Using PBEsol in the unnamed plane-wave code, I look for the strain along [11-20] under uniaxial stress at which CuCSN (R3m) reaches a volume per atom of 16.661 Å³, within 0.010 Å³. I can run calculations only at the following settings: -1, 0, +1 and +2 %.

My first run is at 0 %. It gives 16.601 Å³.

So far the result is too low. Because stretching a crystal usually gives it more volume, the next run used +2 %. It gives 16.729 Å³.

A straight line through the last two runs reaches the target at about +0.9 %. The nearest available setting is +1 %, which gives 16.666 Å³.

It matches the target of 16.661 Å³ within the tolerance. Search complete.